I looked for a crystal among 8 crystals that contain silicon with a density of 3.3 g/cm³, within 0.1 g/cm³, calculating the density for one candidate at a time with PBE in CP2K. The following table lists the mean atomic mass of each candidate, which was known before the search.

```
candidate,structure,mean atomic mass (u)
HfSiO4,P-6m2,45.10
CoPtRuSi6,Cmmm,58.18
Cd3Si3B2C2,P-6m2,46.71
ZrHfTi2Si2Ge2,Pm,70.86
TiRuSi2,P4/mmm,51.28
CaSiGe,R3m,46.93
SiSn7,P3m1,107.38
W3Mo2Si10,Fmmm,68.28
```

Among crystals that contain silicon, a higher mean atomic mass has mostly gone with a higher density in earlier results, and I chose candidates accordingly.

The density of W3Mo2Si10, the first candidate, is 8.3 g/cm³. Since the result exceeds the target, the next candidate has a lower mean atomic mass. I took HfSiO4 (45.10 u) and obtained 3.2 g/cm³. This crystal is therefore the one I was looking for.